# Finding the biaxial strain in its plane at which VNi3Te8 (single layer) reaches a set maximum atomic spin moment

I search for the biaxial strain in its plane that gives VNi3Te8 (single layer) a maximum atomic spin moment of 1.279 μB (tolerance 0.030 μB), calculating with PBEsol in VASP. The settings available to me are 0, +0.75, +1.5 and +2.25 %, and no others.

Run 1, at 0 %, gives 0.817 μB.

The first run already sat at an end of the available settings and gave a value that is too low. Only one direction is left to try. I took +0.75 %, which gives 1.140 μB.

Still short of the target in the same direction, so next is +1.5 %. Result: 1.276 μB.

That is inside the tolerance, and I need no further runs.